Here 10 crystals with the zinc-blende structure are screened for a minimum direct gap of 2.9 eV, with a tolerance of 0.1 eV, by calculating one candidate after the other with HSE06 in VASP. Before these calculations, all structures had been relaxed with PBEsol. The table below gives the mean atomic mass of each candidate, which is already available.

```
candidate  mean atomic mass (u)
ScN                          29
MgO                          20
CuCl                         49
LaAs                        107
MgTe                         76
CuI                          95
BeSe                         44
TiGe                         60
BeTe                         68
MgSe                         52
```

The choice of candidates is guided by earlier results for crystals with the zinc-blende structure, in which a higher mean atomic mass has mostly gone together with a smaller minimum direct gap.

The first candidate is BeTe, and its minimum direct gap comes out at 4.5 eV. Being too high, this calls for a candidate with a mean atomic mass that is higher. CuI, at 95 u, gives 2.7 eV. As the result lies below the target, the search continues with MgTe, where the mean atomic mass is lower at 76 u, and obtains 3.2 eV. Unfortunately this one ends without a hit. Every result so far, read together with the rule that steered the search, points to a mean atomic mass between 76 u and 95 u, and none of the candidates we haven't tried yet lies in that range. For the record, CuI came closest to 2.9 eV with 2.7 eV.